The search seeks, among 9 crystals of two elements, one with a maximum zone-centre phonon frequency without LO shift of 232.90 cm⁻¹ to within 2.00 cm⁻¹, calculating each candidate in turn with EAM in LAMMPS 22 Jul 2025. Earlier calculations give the following volumes per atom for the candidates.

| candidate | structure | volume per atom (Å³) |
|---|---|---|
| CuAg | WC type | 14.92 |
| AlCu | CsCl type | 13.99 |
| FeCu3 | Cu3Au type | 11.93 |
| Al5Ni2 | R-3m | 13.84 |
| Cu3Pd | I4/mmm | 12.67 |
| Fe4Pd | I4/mmm | 12.18 |
| Ag7Pd | Pmm2 | 16.85 |
| CuW | CsCl type | 14.03 |
| Ni3Au | R-3m | 12.75 |

Earlier results for crystals of two elements show that those with a larger volume per atom mostly have a lower maximum zone-centre phonon frequency without LO shift, which guides the choice of candidates.

For CuAg, the first candidate, the maximum zone-centre phonon frequency without LO shift comes out as 212.76 cm⁻¹. Too low, so the search turns to a smaller volume per atom, choosing CuW (14.03 Å³), which gives 232.07 cm⁻¹. This crystal meets the criterion, and the search concludes after two runs.